One candidate at a time, PBE+D3(BJ) calculations in VASP are used to find which of 12 crystals of space group P3m1 reaches a volume per atom of 26.7 Å³, to within 0.3 Å³. Known mean atomic masses of the candidates:

| candidate | mean atomic mass (u) |
|---|---|
| Nb2Re2Se3S5 | 79.6 |
| Ta3Bi3Te4Se2 | 153.2 |
| CuBiSbCl | 107.4 |
| Al6In2Te2Se3S3 | 61.2 |
| VW2MoSe8 | 95.5 |
| Al2GePbI2 | 97.9 |
| Hf5Se4S6 | 93.4 |
| NbBiI | 142.9 |
| Sn4TeS7 | 68.9 |
| ZrTiSe2S2 | 60.2 |
| TaMoTeSe3 | 106.9 |
| GaInSe2 | 85.6 |

Among crystals of space group P3m1, earlier results indicate that a higher mean atomic mass mostly goes with a larger volume per atom. The choice of candidates was guided by this.

1. The search begins with Sn4TeS7, which gives 23.5 Å³.
2. To raise the value, VW2MoSe8 is calculated (mean atomic mass 95.5 u, higher): 19.7 Å³.
3. Departure from the rule of thumb at VW2MoSe8: the result moved away from the target. More than the mean atomic mass is involved. The search is continued. Since the result is too low, Ta3Bi3Te4Se2 follows, its mean atomic mass being higher at 153.2 u. It gives 27.4 Å³.
4. Linear estimate: mean atomic mass about 148.0 u. The closest remaining candidate is NbBiI, at 142.9 u. Result: 26.7 Å³.

With this result the search ends, since this crystal is the one being looked for.